### Matching a target cohesive energy within a set of crystals of space group P-4m2

The 8 candidates are crystals of space group P-4m2, and the aim is a cohesive energy of 3.405 eV/atom within 0.050 eV/atom. Calculations use PBEsol in VASP, one candidate per run. Prior to these calculations, all structures had been relaxed with r2SCAN. Each candidate's mean atomic mass is known from the start. The values are as follows.

| candidate | mean atomic mass (u) |
|---|---|
| ZnCdO2 | 52.4 |
| HgZnTe2 | 130.3 |
| MgZnO2 | 30.4 |
| CaZnO2 | 34.4 |
| In2AsP | 83.9 |
| GaAgSe2 | 83.9 |
| AlAgSe2 | 73.2 |
| InAlN2 | 42.5 |

The choice was guided by earlier results for crystals of space group P-4m2: where the mean atomic mass is higher, the cohesive energy is mostly lower.

The first candidate is InAlN2, with a cohesive energy of 5.024 eV/atom. Since the last value exceeds the target, a candidate with a higher mean atomic mass is chosen. GaAgSe2 (83.9 u) gives 3.411 eV/atom. The target of 3.405 eV/atom is met by this crystal. The search is complete after two runs.